## Search over biaxial strain in the (0001) plane for a target mean nearest-neighbour distance of Hf2Ta2NbC5 (R-3m)

Target: a mean nearest-neighbour distance of 2.253 Å (within 0.002 Å) for Hf2Ta2NbC5 (R-3m). The biaxial strain in the (0001) plane is varied and each setting is calculated with PBEsol in VASP. The entries for this crystal cover -2, -1, 0, +1 and +2 % and no other settings.

Starting at -2 %, the run gives 2.223 Å. The last result is too low. As stretching a crystal usually moves its atoms apart, the next candidate is -1 %, whose run gives 2.232 Å. A linear estimate through the last two points gives about +1.3 %, so the next run is at +1 %. It yields 2.252 Å. This satisfies the tolerance. No more settings are tried.